### Identifying a crystal with the required ionisation energy among films with (10-11) faces

Calculations with PBEsol in Quantum ESPRESSO 7.5 are carried out on 11 films with (10-11) faces, one at a time, to find one with an ionisation energy of 7.9 eV, within 0.2 eV. The table below lists the previously calculated band gap for each of the candidates.

```
candidate       crystal structure                     film  band gap (eV)
Li2SnN2(10-11)              P-3m1                    7.5 Å          0.859
NaNbO3(10-11)                 R-3                    4.4 Å          3.893
SiSn(10-11)                  R-3m          3.6 Å, H-capped          1.484
CdTiO3(10-11)                 R-3                   17.4 Å          2.762
SrSb2O6(10-11)              P-31m                    3.5 Å          1.951
TiO2(10-11)                P6_222                    7.8 Å          3.471
La2O3(10-11)                P-3m1                   11.8 Å          1.003
B6As(10-11)                  R-3m                    9.7 Å          0.168
TeSe2(10-11)                    –  10 Å, Se at the surface          0.212
C(10-11)                      R-3         13.4 Å, H-capped          2.813
AlGaO3(10-11)                 R-3                    8.1 Å          2.777
```

For films with (10-11) faces, previous results indicate that the ionisation energy is mostly higher where the band gap is larger. The next candidate is chosen on this basis.

For SiSn(10-11), the first crystal considered, the calculation gives 5.2 eV. Since the result falls short of the target, the next candidate should have a larger band gap. TiO2(10-11), at 3.471 eV, is selected and yields 7.9 eV. With this result the search is complete after two runs. The crystal matches 7.9 eV within the tolerance.